I searched 14 films with (110) faces that contain gold for a surface energy of 1.33 J/m² within 0.04 J/m². The surface energy of each candidate was computed individually with PET-OMat-S in UPET 0.3.1.

I list below the mean nearest-neighbour distance of the candidates, as known from earlier calculations.

| candidate | crystal structure | film | mean nearest-neighbour distance (Å) |
|---|---|---|---|
| Ti2AuPt(110) | P4/mmm | 6.0 Å | 2.73 |
| MnAlAu2(110) | Heusler | 9.0 Å | 2.74 |
| Ag8Au(110) | I4/mmm | 18.2 Å | 2.92 |
| AuSn(110) | P4/mmm | 9.7 Å | 3.04 |
| La2ZnAu(110) | P4/mmm | 10.7 Å | 3.12 |
| CdAuSb(110) | half-Heusler | 9.4 Å | 2.83 |
| Ag5Au4(110) | I4/mmm | 18.3 Å | 2.91 |
| In4Au(110) | Ccce | 8.5 Å | 2.88 |
| MnZn2Au(110) | P4/mmm | 3.9 Å | 2.68 |
| ScAuGe(110) | half-Heusler | 8.9 Å | 2.68 |
| CrAu4(110) | I4/m | 9.3 Å | 2.80 |
| TiZn2Ni2Au(110) | P4mm | 4.2 Å | 2.49 |
| Mn2AlAu(110) | Pmmm | 4.5 Å | 2.66 |
| MgAu(110) | CsCl type | 18.4 Å | 2.84 |

Earlier results for films with (110) faces that contain gold show that those with a larger mean nearest-neighbour distance mostly have a lower surface energy, and I used this to guide the choice.

I began with AuSn(110), which gave 0.39 J/m².

With the result too low, a smaller mean nearest-neighbour distance was called for, and Mn2AlAu(110) (2.66 Å) came next, giving 1.22 J/m².

This is too low, so I turned to a crystal with a smaller mean nearest-neighbour distance: TiZn2Ni2Au(110), whose mean nearest-neighbour distance is 2.49 Å. It gave 1.33 J/m².

With this result inside the tolerance, this crystal is the one sought, found after three runs.